Among 11 crystals of space group Pm-3m, we look for one with a maximum zone-centre phonon frequency without LO shift of 617.0 cm⁻¹, to within 20.0 cm⁻¹. Candidates are calculated one after another with SevenNet-0 in SevenNet. Table: bulk modulus for each candidate, taken from earlier calculations.

| candidate | bulk modulus (GPa) |
|---|---|
| Ca3SnS | 46.08 |
| ZnSn3Te4 | 37.25 |
| Ti3VC4 | 315.51 |
| Cr3GaN | 223.98 |
| MgZn3Se4 | 68.27 |
| Fe13Si3 | 173.92 |
| Ca3SnO | 53.49 |
| Zr3CrN4 | 282.68 |
| Ca3SnSe | 48.34 |
| TiPd3Si8 | 99.06 |
| Hf3VC4 | 260.81 |

The choice of candidate rests on a trend from earlier results for crystals of space group Pm-3m. Those with a higher bulk modulus mostly show a higher maximum zone-centre phonon frequency without LO shift. First comes ZnSn3Te4, whose maximum zone-centre phonon frequency without LO shift is 77.3 cm⁻¹. The value falls short of the target. A crystal with a higher bulk modulus is next, Zr3CrN4 with 282.68 GPa, and it gives 409.9 cm⁻¹. Below the target: the next choice is Ti3VC4, with a higher bulk modulus of 315.51 GPa, giving 605.7 cm⁻¹. The match is within the tolerance, so the search over crystals is complete.